Here it is shown how one of 11 sulfur-doped crystals can be found with a change in volume per atom within 0.200 % of 3.818 %. Each calculation is made with r2SCAN in the unnamed code and covers a single candidate.

Earlier calculations have provided the distance to the site's neighbours of all candidates. They are collected in the following table.

| candidate | crystal structure | defect | mean distance to neighbours (Å) |
|---|---|---|---|
| Cd3TeSe2 | P3m1 | S-doped, cell of 54 atoms | 2.59 |
| In2Ge2O7 | Fd-3m | S-doped, cell of 44 atoms | 2.24 |
| Zn3Al2Se6 | R3 | S-doped, cell of 44 atoms | 2.37 |
| YBi2BrO4 | P4/mmm | S-doped, cell of 32 atoms | 3.65 |
| BaTe | rock salt | S-doped, cell of 32 atoms | 3.37 |
| SrBi2O6 | P-31m | S-doped, cell of 27 atoms | 2.52 |
| Ga2In2AsP3 | Cmm2 | S-doped, cell of 32 atoms | 2.55 |
| Li7TaO6 | R3 | S-doped, cell of 56 atoms | 2.30 |
| IrO2 | P4_2/mnm | S-doped, cell of 24 atoms | 2.12 |
| Zr3InN2 | P6_3/mmc | S-doped, cell of 36 atoms | 2.48 |
| Ta2WMoC4 | Amm2 | S-doped, cell of 24 atoms | 2.36 |

From earlier results it is known that, for sulfur-doped crystals, the change in volume per atom is mostly smaller when the distance to the site's neighbours is larger. This rule, which is limited to sulfur-doped crystals, is followed here.

First, S-doped BaTe is calculated, and a value of -1.585 % is found. This result is too low, so a crystal with a smaller distance to the site's neighbours is chosen next: S-doped In2Ge2O7, whose distance to the site's neighbours is 2.24 Å. It gives 3.461 %. The next candidate is chosen with a straight line through the last two results, which meets the target at a distance to the site's neighbours of about 2.16 Å. This is closest to S-doped IrO2 (2.12 Å), which gives 3.770 %. With this crystal the target is reached, so no further candidates need to be calculated.